Which biaxial strain in the (001) plane brings the density of HfTiS4 (Cmmm) to 4.426 g/cm³, give or take 0.010 g/cm³? The calculations below, done with PBE in VASP 6.6.1, settle it. Keep in mind that calculations could only be done for 0, +1.5, +3 and +4.5 %.

The first run, at +1.5 %, gives 4.518 g/cm³.

Given that stretching a crystal usually lowers its density and that the result is too high, +3 % is next. That run returned 4.428 g/cm³. Close enough: the result is within tolerance, and two runs were needed in total.